**Selecting a crystal by effective hole mass from crystals that contain sulfur**

Of 13 crystals that contain sulfur, one is sought whose effective hole mass comes to 1.54 mₑ, within 0.02 mₑ. Each candidate is calculated in turn with r2SCAN+D3(BJ) in the unnamed code.

The following table lists the minimum direct gap for every candidate, taken from earlier calculations.

| candidate | structure | minimum direct gap (eV) |
|---|---|---|
| GaIn3Se3S | P3m1 | 0.965 |
| In2SeS | P6_3mc | 1.057 |
| Al8Se5S3 | P3m1 | 2.711 |
| Hf3SeS5 | R3 | 1.792 |
| W2TeS3 | Pmn2_1 | 1.415 |
| ZnGa2S4 | R-3m | 1.708 |
| Sn2SeS3 | C2/m | 1.423 |
| W3MoS8 | P-6m2 | 1.548 |
| SiS2 | Ibam | 3.493 |
| Cd4Te2SeS | P3m1 | 0.597 |
| InBiS3 | R3m | 1.517 |
| WMoSe2S2 | P-6m2 | 0.654 |
| Al2Bi2Te3S3 | Pm | 0.783 |

The search is guided by a trend seen in earlier results for crystals that contain sulfur: where the minimum direct gap is larger, the effective hole mass is mostly larger as well. The search starts with Cd4Te2SeS, which gives 0.26 mₑ. This is too low, so the next candidate has a larger minimum direct gap: SiS2, at 3.493 eV. It gives 1.55 mₑ. The result lies within the tolerance, so this crystal is the one sought. The search took two runs.